## AlGa3O6 (R3): the biaxial strain in the (0001) plane for a given band gap

At which biaxial strain in the (0001) plane does the band gap of AlGa3O6 (R3) reach 3.26 eV, within 0.02 eV? Calculations with RPBE in GPAW answer this. The crystal structures used here were relaxed beforehand with r2SCAN. Runs are possible only at -0.8, 0, +0.8 and +1.6 %.

The search begins at -0.8 %, which gives 3.70 eV. The first run used a setting at one end of the range. Its value was too high. Only settings on one side remain. The next run uses +0.8 %. It gives 3.43 eV. A linear estimate from the last two runs puts the target at about +1.81 %. The closest setting on offer is +1.6 %. It gives 3.27 eV. This matches the target of 3.26 eV within the tolerance. The search stops here.